**Picking one of the crystals of space group R32 by its Debye temperature**

I searched 11 crystals of space group R32 for one with a Debye temperature of 341.60 K, allowing 20.00 K either way. The Debye temperature of each candidate came from a separate SevenNet-l3i5+D3(BJ) calculation in SevenNet.

What we did know from the start is the mean atomic mass of each crystal:

| candidate | mean atomic mass (u) |
|---|---|
| Sr2SiCO6 | 31.1 |
| YInO3 | 50.3 |
| GaInS3 | 56.1 |
| ScAlO3 | 24.0 |
| YGaO3 | 41.3 |
| ZnCdC2O6 | 29.8 |
| AlInO3 | 38.0 |
| AlGaO3 | 28.9 |
| CdSnO3 | 55.8 |
| ScIn3O6 | 48.5 |
| Mg2SiCO6 | 18.5 |

A helpful pattern from earlier work on crystals of space group R32 is that those with a higher mean atomic mass mostly have a lower Debye temperature. We can use that to decide which candidate to try.

The first candidate is YGaO3, and its Debye temperature comes out at 481.17 K.

That is too high, so the next candidate should have a higher mean atomic mass: CdSnO3, with a mean atomic mass of 55.8 u. It gives 355.56 K.

That is close enough to 341.60 K, so the search stops with this crystal.